For Lu2AlGaO6 (R3), the share of Lu replaced by Sc is varied until the volume per atom reaches 10.97 Å³ within 0.02 Å³. Each run is a PBE calculation in VASP 6.6.1. The data set covers 0, 25, 50, 75 and 100 % and no intermediate settings.

At 75 %, the starting run gives 10.68 Å³. Too low so far. A single point cannot tell which way the value moves, so another run is made at 25 %, giving 10.90 Å³. Drawing a straight line through the last two results puts the target near 9 %. The closest setting on offer, 0 %, gives 10.98 Å³. With the target of 10.97 Å³ met within the tolerance, the search ends.

For reference, the runs described above appear in the following table in the sequence in which they were performed.

```
share replaced (%)  volume per atom (Å³)
75                                 10.68
25                                 10.90
0                                  10.98
```